This search uses PBEsol in GPAW to calculate the band gap of 14 crystals that contain potassium, one at a time, until one comes to 2.380 eV within 0.300 eV. For every candidate, earlier calculations provide the formation energy, listed below.

```
candidate  structure  formation energy (eV/atom)
CsKSnCl6      P4/nmm                      -1.576
RbKMg2F6       Fm-3m                      -3.272
KTa2AgS6        Cmmm                      -0.733
KCl        CsCl type                      -1.950
K2Na2HCl3     I4/mmm                      -1.438
K2SnBr6        Fm-3m                      -1.337
K4Sb3Br3          Cm                      -0.951
K4CrCuS4        I222                      -0.902
KBO2           Fd-3m                      -2.139
KFeCl3          Pnma                      -1.249
KAlTeS          Pmm2                      -0.833
RbKAl2F8        Cmmm                      -3.335
KCdAs         P4/nmm                      -0.416
KTlI2          P-3m1                      -1.171
```

For crystals that contain potassium, earlier data suggest the formation energy and the band gap mostly move in opposite directions: a higher formation energy usually means a smaller band gap. This steers the search. The search opens with K4CrCuS4, and the result is 0.000 eV. Below target. Next is CsKSnCl6, chosen for its lower formation energy (-1.576 eV/atom), and it gives 2.457 eV. That matches 2.380 eV closely enough, so this crystal is the one.